We look for a crystal among 15 films that contain magnesium whose work function is 5.13 eV, to within 0.08 eV. Candidates are calculated one by one with r2SCAN in the unnamed plane-wave code. For each candidate, the mean nearest-neighbour distance from earlier calculations is as follows.

| candidate | crystal structure | film | mean nearest-neighbour distance (Å) |
|---|---|---|---|
| MgIn3(100) | I4/mmm | 4.6 Å | 3.1486 |
| MgTi(110) | CsCl type | 14.1 Å | 2.8392 |
| Mg3ZnIn2(010) | P-62m | 19.9 Å | 2.9626 |
| Li2Mg4CoAu(11-20) | R-3m | 11.3 Å | 2.6747 |
| MgZnPd2(101) | – | 9 Å, Mg at the surface | 2.5978 |
| LaMg2Zn2(100) | I4/mmm | 6.5 Å | 2.7413 |
| MgPd2Pt5(100) | I4/mmm | 5.8 Å | 2.7140 |
| MgPb(11-20) | R-3m | 8.9 Å | 3.0539 |
| CaMg2(10-10) | P6_3/mmc | 10.8 Å | 3.2279 |
| MgSc(110) | CsCl type | 12.6 Å | 3.0785 |
| MgAl5(010) | C2/m | 4.4 Å | 2.8003 |
| MgAl(11-20) | R-3m | 9.2 Å | 2.8615 |
| MgCuO3(0001) | R-3 | 18.2 Å | 1.9088 |
| LiMgBi(110) | half-Heusler | 11.4 Å | 2.7957 |
| Mg3Zn2O5(100) | C2/m | 8.6 Å | 1.9713 |

For films that contain magnesium, earlier results suggest that a larger mean nearest-neighbour distance usually comes with a smaller work function, and the search follows this.

The first candidate is CaMg2(10-10), whose work function comes out at 3.13 eV. The value lies below the target. The next candidate, MgZnPd2(101), has a smaller mean nearest-neighbour distance of 2.5978 Å and yields 4.16 eV. The last two results, joined by a straight line, suggest a mean nearest-neighbour distance of about 2.0044 Å. Among those left, Mg3Zn2O5(100) (1.9713 Å) is closest. The result is 5.13 eV. This crystal meets the target of 5.13 eV, and the search stops after three runs.